Crystals that contain aluminium: search for a prescribed band gap

This section describes a search among 9 crystals that contain aluminium for one whose band gap equals 5.22 eV, within 0.20 eV. Each candidate is calculated individually with PBE0 in the unnamed code.

For all candidates, the mean atomic mass is available in advance. The values are as follows.

```
candidate        mean atomic mass (u)
Al2O3 (R3m)                     20.39
GaAlP2 (P-4m2)                  39.66
AlCl3 (C2/m)                    33.33
LaAlO3 (R-3c)                   42.78
GaAl3As4 (Amm2)                 56.29
AlAs (wurtzite)                 50.95
GaAlAs2 (R3m)                   61.64
Al2SbP (P-4m2)                  51.67
Al2SbP (Pmc2_1)                 51.67
```

Earlier results for crystals that contain aluminium show that those with a higher mean atomic mass mostly have a smaller band gap. This relation is used to guide the choice of candidates.

The first candidate is AlAs, whose band gap comes out as 3.07 eV.

This is too low, so a crystal with a lower mean atomic mass is chosen next: AlCl3, with a mean atomic mass of 33.33 u. It gives 7.68 eV.

Fitting a straight line to the last two points gives a mean atomic mass of roughly 42.73 u for the target. Among the candidates left, LaAlO3, with 42.78 u, is closest. Its result is 5.66 eV.

No candidate remains to be evaluated within the expected interval. The results obtained and the selection rule place the mean atomic mass of the wanted crystal between 42.78 u and 50.95 u, and no untried candidate lies there. The nearest value found was 5.66 eV, for LaAlO3.